For LiPN2 (I-42d), the phonon-limited electron mobility at 300 K along the stress is to reach 232 cm²/(V s), within 4 cm²/(V s). The strain along [100] under uniaxial stress needed for this is found with PBEsol calculations in Quantum ESPRESSO. For the mobility, the bands were fitted to HSE06 in VASP, and the electron–phonon couplings come from a GGA in Quantum ESPRESSO. Runs are available only at -1, 0, +1 and +2 %.

Starting at 0 %, the value is 281 cm²/(V s).

This lies above the target. To find the direction, a second run is made at +2 %. The result is 234 cm²/(V s).

This is within the tolerance. The search ends here.